At which pressure does the mean nearest-neighbour distance of SiO2 (C2) reach 1.6182 Å, within 0.0007 Å? Calculations with PET-OMat-S+D3(BJ) in UPET 0.3.1 answer this. Runs are possible only at 0, 2.5, 5 and 10 GPa.

We start at 10 GPa. The result is 1.6114 Å. The current value is too low. The next setting follows from physics, because pressure usually brings the atoms closer together. We choose 2.5 GPa. It yields 1.6184 Å. This result meets the target. The search stops after two runs.